**Biaxial strain in the (11-20) plane as a handle on the in-plane stress of Y2ScInN4 (R3m)**

In this exercise, the biaxial strain in the (11-20) plane is varied until the in-plane stress of Y2ScInN4 (R3m) lies within 0.9 GPa of -9.7 GPa. The in-plane stress is calculated with PBEsol in VASP 6.6.1. Keep in mind that calculations are possible at -2.4, -1.2, +1.2 and +2.4 % only.

A first calculation at -1.2 % yields -4.7 GPa. So far the result is too high, and it is known that more stretching needs more tensile stress. The search therefore continues with -2.4 % and obtains -9.8 GPa. With this, the result is within the tolerance and we stop after two runs. Exactly -9.7 GPa corresponds, by interpolation between the runs, to about -2.38 %.